For CrPdO2 (R-3m), we search for the isotropic strain that gives a pressure of 21.2 GPa, with a tolerance of 2.0 GPa. The calculations use PBEsol in the unnamed plane-wave code. The settings we are able to run are -2.7, -2.22, +1.75, +2.24 and +5.67 %, and no others.

At +5.67 %, our first calculation gives −22.6 GPa.
It helps to remember that compressing the lattice raises the pressure. Our value is too low, so +1.75 % is the next setting on the right side, and it gives −9.5 GPa.
Since the last step went the right way without reaching the target, we try −2.7 %, further on, which gives 20.6 GPa.
This is within the tolerance of the target, so the search stops here.

For reference, here are all of the runs in the order they were carried out.

```
strain (%)  pressure (GPa)
5.67                 −22.6
1.75                  −9.5
−2.7                  20.6
```